**Finding the biaxial strain in the (001) plane that gives In3Ag (I4/mmm) the wanted density**

Using PBEsol in GPAW, I search for the biaxial strain in the (001) plane at which the density of In3Ag (I4/mmm) equals 8.437 g/cm³, within 0.020 g/cm³. For this question, I am limited to -2, -1, 0, +1 and +2 %.

At 0 % the calculation gives 8.397 g/cm³. My result is too low at this point. Since stretching a crystal usually lowers its density, the next setting should be −2 %. It gives 8.552 g/cm³.

The target lies between the results at −2 % and 0 %, so I try −1 %, which lies between them. It gives 8.493 g/cm³. The search ends without a match. −1 % and 0 % are neighbouring settings whose results bracket 8.437 g/cm³, yet both miss the tolerance. I report 0 % as the closest, at 8.397 g/cm³, and a linear interpolation puts the target near −0.4 %.